# Finding the biaxial strain in the (11-20) plane that gives a target strain normal to the plane for GeSnTe2 (R-3m)

Target: strain normal to the plane of GeSnTe2 (R-3m) equal to 0.545 % within 0.100 %, varying biaxial strain in the (11-20) plane. Method PBEsol, code CP2K. The setting can only take the values -2, -1, +1 and +2 %.

At -2 % the result is 1.232 %.

Current result: too high. A crystal that is stretched in a plane usually gets thinner across it, so the correction points one way, and -1 % is the next run. It gives 0.587 %.

That is within the tolerance of the target, so the search stops here after two runs.